Search among films with (110) faces for a chosen ionisation energy

Among 12 films with (110) faces, which has an ionisation energy of 5.107 eV, within 0.100 eV? To find out, we calculated the ionisation energy of one candidate at a time with PBE in CP2K 2026.2. For each candidate, the band gap is already known from earlier calculations, as listed below.

```
candidate        crystal structure                     film  band gap (eV)
Mg2As2O7(110)                 C2/m                    5.2 Å          2.975
HfSiO4(110)               I4_1/amd                    9.4 Å          4.441
GaCuSe2(110)                 I-42d                   10.0 Å          0.843
SiGeSn(110)                   C2/m          7.9 Å, H-capped          1.644
SnSiO4(110)                 C222_1                   10.5 Å          2.373
Ge5Sn(110)                    C2/m          7.9 Å, H-capped          1.304
CsI(110)                 CsCl type                    9.9 Å          3.267
MgO(110)                         –  10 Å, Mg at the surface          2.069
Ge6Sb2N4O3(110)                  –   9 Å, Sb at the surface          0.439
Cs2PbCl6(110)                Fm-3m                   11.5 Å          1.223
AgInTe2(110)                 I-42d                    4.5 Å          1.512
YScN2(110)                  P4/mmm                    4.7 Å          0.407
```

For films with (110) faces, earlier results indicate that the ionisation energy is mostly higher where the band gap is larger. The choice of candidates follows this trend. A first calculation for SnSiO4(110) gives 8.524 eV. This is above the target, so we turned to Ge6Sb2N4O3(110), whose band gap of 0.439 eV is smaller. Its result is 4.774 eV. The value lies below the target. A crystal with a larger band gap is therefore next: Cs2PbCl6(110), whose band gap is 1.223 eV. It gives 7.198 eV. The value lies above the target. A crystal with a smaller band gap is therefore next: GaCuSe2(110), whose band gap is 0.843 eV. It gives 5.154 eV. With this result, the crystal is identified after four runs.